**Tuning the formation energy of Zn5Te2Se2S (Cm) through the share of Zn replaced by Cd**

This section searches for the share of Zn replaced by Cd at which Zn5Te2Se2S (Cm) has a formation energy of -0.5859 eV/atom, within 0.0030 eV/atom. The runs use PBE in Quantum ESPRESSO. Results are available for 0, 20, 60, 80 and 100 %, and nowhere in between.

At 80 %, the starting run gives -0.5442 eV/atom. This is too high, and one run does not show which way to go, so a second run follows at 60 %. It gives -0.5512 eV/atom. Moving the same way, only further, the next run is at 0 % and gives -0.5998 eV/atom. Drawing a straight line through the last two results puts the target near 17 %. The closest setting on offer, 20 %, gives -0.5852 eV/atom. This is within the tolerance, so the search ends here.